### Finding the biaxial strain in the (0001) plane that gives Co3PtSi3Ge (R3) a target strain normal to the plane

At which biaxial strain in the (0001) plane does the strain normal to the plane of Co3PtSi3Ge (R3) reach −1.810 %, within 0.200 %? Calculations with PBE in VASP answer this. Calculations are available only at the following settings: -2.4, -1.2, +1.2 and +2.4 %.

A first calculation at +1.2 % yields −1.008 %. So far the result is too high. It is known that a crystal that is stretched in a plane usually gets thinner across it. The search therefore continues with +2.4 % and obtains −1.867 %. With this value inside the tolerance, no further runs are needed.